For BiVO4 (P4/nbm), the question is which biaxial strain in the (001) plane gives a band gap of 1.608 eV, to within 0.006 eV. It is answered with r2SCAN calculations in the unnamed plane-wave code. The crystal structures had been relaxed beforehand with PBEsol. The available settings are limited to -2, -1, 0, +1 and +2 %.

First run: 1.571 eV at 0 %. As the value is too low and the direction is not yet known, the next run is at +1 %. It yields 1.607 eV. This is within the tolerance, so the search ends.